# Search over share of Pt replaced by Pd for a target formation energy in Ni3Pt3SiGe2 (Pm)

The target is a formation energy of -0.5013 eV/atom for Ni3Pt3SiGe2 (Pm), with a tolerance of 0.0020 eV/atom. We vary the share of Pt replaced by Pd and compute each setting with PBEsol in Quantum ESPRESSO. Runs are possible only at 0, 33.3, 66.7 and 100 %, and the search therefore stays within this set.

We start at 100 % and obtain -0.5055 eV/atom. The value from the first run is too low. That run used an extreme setting, so the search moves to the one side left open and tries 33.3 %. The result is -0.4854 eV/atom.

With the target bracketed by 33.3 % and 100 %, we test 66.7 % in between and find -0.5001 eV/atom. This lies within the tolerance, and the search ends after three runs. An interpolation between the runs gives -0.5013 eV/atom at roughly 74.1 %.